Search among films with (100) faces for a set ionisation energy

Among 10 films with (100) faces, one with an ionisation energy of 5.4 eV (tolerance 0.1 eV) is sought. The ionisation energy is calculated candidate by candidate using PBEsol in GPAW. For reference, the table below lists the band gap of every candidate from previous calculations.

```
candidate        crystal structure                    film  band gap (eV)
Te8Se(100)                      C2                  11.1 Å            0.6
SrBrF(100)                  P4/nmm                  10.5 Å            4.3
AlGa2As2P(100)               I-4m2                   7.9 Å            1.0
Cd3Te2Se(100)                 Imm2                   6.8 Å            1.5
Cs3H3Br2F4(100)                  –  9 Å, Br at the surface            4.0
Si3GeSn2(100)                 Imm2         6.1 Å, H-capped            1.0
SrAgSF(100)                 P4/nmm                   8.1 Å            0.9
TaBiTe4(100)                Pmn2_1                   7.8 Å            0.5
LiAgSe(100)                   P2_1                  12.3 Å            1.3
BaHCl(100)                  P4/nmm                   4.3 Å            3.8
```

Candidates are picked using a trend seen in earlier results for films with (100) faces, where a larger band gap mostly goes with a higher ionisation energy.

First, Cs3H3Br2F4(100) is calculated: 6.3 eV.

The value is above the target. The next candidate has a smaller band gap: Cd3Te2Se(100), at 1.5 eV, which gives 5.4 eV.

That matches the target of 5.4 eV, and the search stops after two runs.